The search described below seeks the biaxial strain in the (0001) plane at which NiCu3Pt2 (P-3m1) has a strain normal to the plane of 1.4 %, within 0.2 %, with every run done with PBE in VASP 6.6.1. Runs are available at -2, -1, +1 and +2 % and at no other settings, which means the setting in question can only be one of these.

Starting at -2 %, the calculation gives 1.7 %. It is known that a crystal that is stretched in a plane usually gets thinner across it. With the current value too high, this pointed the search toward -1 %, and the run there gave 0.8 %. The search ended without a setting inside the tolerance. Between the neighbouring settings -2 % and -1 %, the results bracket 1.4 %, yet both miss it by too much. The closest is -2 % with 1.7 %, while linear interpolation places the target near -1.7 %.